For Ni3PdSi4 (Pm), the strain along [001] under uniaxial stress is varied until the volume per atom equals 12.44 Å³ within 0.01 Å³. Each run uses PBEsol in VASP. Only the settings -2, -1, 0, +1 and +2 % are accessible to the calculations.

At 0 %, the first calculation yields 12.52 Å³. So far the result is too high. It is known that stretching a crystal usually gives it more volume. The next setting is therefore −1 %, and it yields 12.48 Å³. By a linear estimate through the last two points, the target lies at about −2.0 %. The next run uses −2 % and yields 12.44 Å³. The value is within the tolerance. The search ends.